The question was which of 13 crystals that contain tantalum has a density of 11.029 g/cm³, within 0.400 g/cm³. We calculated the density for one candidate at a time with PBE in CP2K.

The mean atomic mass was already known for every candidate and is listed below.

| candidate | mean atomic mass (u) |
|---|---|
| NaTaO3 (R-3) | 50.39 |
| TaNbN2 (P-6) | 75.47 |
| TaW3 (R-3m) | 183.12 |
| TaNbS5 (P2_1/m) | 62.02 |
| Ta5NbN3 (Cm) | 115.52 |
| ZrTa3C4 (R-3m) | 85.26 |
| TaNb3As4P4 (Cm) | 73.60 |
| HfTaCN (P3m1) | 96.36 |
| Li5TaO5 (C2/m) | 26.88 |
| TaCoRu2 (P4/mmm) | 110.51 |
| Ta3CN2 (Imm2) | 97.15 |
| TaSbO5 (P2/m) | 54.67 |
| TaBiSe4 (Cm) | 117.64 |

Earlier results had shown that, for crystals that contain tantalum, the mean atomic mass and density mostly rise together, a higher mean atomic mass going with a higher density. This informed the choice. The first candidate was TaW3, and its density came out as 17.965 g/cm³. Too high. The next candidate, Ta5NbN3, had a lower mean atomic mass of 115.52 u and came out at 14.353 g/cm³. The last two results, on a straight line, pointed to a mean atomic mass of about 53.31 u. Among those left, TaSbO5 (54.67 u) was nearest. Its result was 6.324 g/cm³. Following a straight line through the last two points, we aimed for a mean atomic mass of about 90.33 u. The nearest remaining crystal, ZrTa3C4 at 85.26 u, gave 12.254 g/cm³. Joining the last two results by a straight line gave a mean atomic mass of about 78.94 u. We took TaNbN2, the nearest remaining candidate at 75.47 u, and got 10.892 g/cm³. That matched the target of 11.029 g/cm³, and no further crystals were checked.